**Matching a required effective hole mass within a set of crystals of three elements**

The aim is to identify, among 10 crystals of three elements, a crystal whose effective hole mass is 2.13 mₑ to within 0.08 mₑ. Candidates are calculated one after another with GLLB-SC using GPAW 26.7.0. Structural relaxation was carried out separately, with PBE, before the properties were computed. For reference, the minimum direct gaps of the candidates, taken from earlier calculations, are as follows.

```
candidate              minimum direct gap (eV)
ZrPtGe (half-Heusler)                     2.09
Zn3CdO4 (Cm)                              1.66
TaFeSb (half-Heusler)                     2.35
TiPb3F10 (Pmmm)                           3.33
Mg3Cd5Te8 (Amm2)                          2.16
CdPbTe2 (R3m)                             2.06
AlIn2P3 (I-4m2)                           2.21
GeSnO4 (P-42_1m)                          2.46
ZnCd3Se4 (Cm)                             1.43
ZnCd2Se3 (I-4m2)                          1.42
```

For crystals of three elements, earlier results indicate that minimum direct gap and effective hole mass mostly rise together. Candidates with a larger minimum direct gap are therefore expected to have a larger effective hole mass.

The search starts with ZrPtGe, which gives 0.34 mₑ.

This result is too low. A crystal with a larger minimum direct gap is therefore next. This is TiPb3F10, with a minimum direct gap of 3.33 eV. It gives 2.15 mₑ.

This crystal is the one that was sought, and the search ends here.